The aim of this part of the work was to locate the biaxial strain in the (0001) plane for which the mean nearest-neighbour distance of AlGaBi2 (P3m1) equals 2.7639 Å within a tolerance of 0.0010 Å. The calculations were carried out with PBEsol in VASP. Since runs are possible only at 0, +1, +2 and +3 %, the answer is restricted to these values.

At +1 %, the initial run gives 2.7542 Å.

It is known that stretching a crystal usually moves its atoms apart. As the current result was too low, this pointed to +2 % as the next setting, and the run there gave 2.7635 Å.

This is close enough to the target of 2.7639 Å to fall within the tolerance, which ended the search.